### A crystal with a target effective hole mass among crystals that contain germanium

The question is which of 12 crystals that contain germanium has an effective hole mass of 0.494 mₑ, within 0.040 mₑ. I calculated the effective hole mass one candidate at a time with rev-vdW-DF2 in Quantum ESPRESSO 7.5. I collected the band gap of the candidates from earlier calculations in this table:

| candidate | structure | band gap (eV) |
|---|---|---|
| WSi2GeO8 | I-42m | 1.25 |
| Ge2O3 | R-3 | 3.01 |
| TlGeF3 | P2_1/m | 3.33 |
| GeSnF4 | P4/nmm | 2.86 |
| Ge7SnSe6S2 | Pm | 0.60 |
| GeBiSbTe4 | P2/m | 0.38 |
| GeSnS4 | P-3m1 | 0.50 |
| GeBi2Sb2S7 | P3m1 | 0.45 |
| Ge5Sn3Se5S3 | Pm | 0.66 |
| Ge8TeSe4S3 | Pm | 0.72 |
| GeSnTeSe | P2_1/m | 0.42 |
| Ge2Bi2Te4S | R3m | 0.45 |

I chose the next candidate using a trend from earlier results: for crystals that contain germanium, a larger band gap mostly means a larger effective hole mass.

1. I started with TlGeF3, which gives 1.280 mₑ.
2. This is too high, so a crystal with a smaller band gap is next: WSi2GeO8, with 1.25 eV. It gives 0.671 mₑ.
3. Fitting a straight line to the last two results, the target should be at a band gap of roughly 0.65 eV. The closest remaining candidate is Ge5Sn3Se5S3 (0.66 eV), which gives 0.371 mₑ.
4. Linearly, the last two results point to a band gap of about 0.90 eV. The nearest remaining crystal is Ge8TeSe4S3 with 0.72 eV. It comes out at 0.471 mₑ.

This is the one, and the search ends here.